At what pressure does the mean nearest-neighbour distance of GaInTeSe (P-6m2) come to 2.60 Å, give or take 0.01 Å? This search answers the question with PBE+D3(BJ) calculations run in GPAW 26.7.0. Runs are available at 0, 1, 2 and 4 GPa and at no other settings.

We begin at 1 GPa and obtain 2.63 Å. The value obtained so far is too high. Since pressure usually brings the atoms closer together, the next run uses 4 GPa, which gives 2.60 Å. With this result inside the tolerance, we stop after two runs.